My question here is which of 15 crystals of three elements reaches a Young's modulus of 40.61 GPa, with a tolerance of 10.00 GPa. I answered it by calculating candidates one after another with MACE-MPA-0 in MACE 0.3.16.

The following table summarises the volume per atom of each candidate, taken from calculations carried out earlier.

| candidate | volume per atom (Å³) |
|---|---|
| Si4SnC5 (I-4) | 11.5 |
| Cd5CuO6 (P31m) | 16.1 |
| Al6Ni5Cu (Cmmm) | 12.1 |
| CoCu2Ag (Cmmm) | 13.4 |
| FeNiPt2 (Pmmm) | 13.7 |
| Ti7Al4Ru3 (P4mm) | 15.7 |
| AgPd2Sn (Heusler) | 17.3 |
| FeCo2Pt (Pmmm) | 12.6 |
| Ti3TaO8 (Pmmm) | 11.1 |
| Co4PtGe (P-6m2) | 12.5 |
| AlGa2As3 (P3m1) | 23.5 |
| GeSn2Pb3 (Imm2) | 36.7 |
| LaTiSi (I4_1md) | 24.0 |
| Hf5NbC6 (C2/m) | 12.4 |
| Mn2CdTe3 (P-6m2) | 26.1 |

To choose among the candidates, I rely on a trend seen in earlier results for crystals of three elements: where the volume per atom is larger, the Young's modulus is mostly lower. For FeNiPt2, the first candidate, I obtain 232.11 GPa. Too high. The next choice is therefore LaTiSi, with a larger volume per atom of 24.0 Å³. Its result is 63.02 GPa. On a linear estimate, the target corresponds to a volume per atom of about 25.4 Å³. Among the candidates not yet tried, Mn2CdTe3 is closest with 26.1 Å³. Its result is 33.67 GPa. The search is over: this is the crystal that meets the target of 40.61 GPa.